Among 13 crystals of space group Fd-3m that contain oxygen, the task is to find a crystal whose band gap is 3.3 eV to within 0.1 eV. The band gap is calculated with PBE, in SIESTA 5.4.2, candidate by candidate. Earlier calculations supply the volume per atom for the candidates, tabulated here.

| candidate | volume per atom (Å³) |
|---|---|
| Lu2Zr2O7 | 13.1 |
| Ni3O4 | 9.7 |
| Ta2Pb2O7 | 14.5 |
| Y2Ge2O7 | 11.6 |
| La2Hf2O7 | 14.5 |
| TiO2 | 24.5 |
| La2Sn2O7 | 14.6 |
| In2Ge2O7 | 11.2 |
| Lu2Ti2O7 | 11.7 |
| Lu2Ge2O7 | 11.3 |
| Nb2Hg2O7 | 13.3 |
| Ga2Ge2O7 | 10.2 |
| La2Pt2O7 | 13.6 |

Earlier results for crystals of space group Fd-3m that contain oxygen show that those with a larger volume per atom mostly have a larger band gap, which guides the choice.

Candidate one is Ta2Pb2O7: 1.6 eV. That is too low. The next candidate has a larger volume per atom: TiO2 (24.5 Å³), which gives 3.3 eV. Close enough to 3.3 eV, so this crystal is the one looked for.